**Determination of the strain along [001] under uniaxial stress at which TiNb5W2C4 (Pm) reaches a specified volume per atom**

The aim is to determine the strain along [001] under uniaxial stress for which TiNb5W2C4 (Pm) attains a volume per atom of 13.24 Å³, within a tolerance of 0.01 Å³. The calculations are carried out in VASP with PBEsol. Calculations are available only at the following settings: -0.8, 0, +0.8 and +1.6 %.

A first calculation at 0 % returns 13.19 Å³. So far the result is too low. It is known that stretching a crystal usually gives it more volume. The search therefore moves to +0.8 %, which yields 13.24 Å³. The deviation from the target is within the tolerance, and the search stops here.